Search for In4Sb2AsP (P3m1): at what biaxial strain in the (0001) plane is the density equal to 5.71 g/cm³, within 0.01 g/cm³? Each run is a PBEsol calculation in GPAW. Runs are available only at -2.25, -1.5, -0.75 and 0 %.

At −0.75 %, the first run gives 5.59 g/cm³. The value is too low, and stretching a crystal usually lowers its density. So −2.25 % comes next. It gives 5.71 g/cm³. That is close enough to 5.71 g/cm³. Search done after two runs.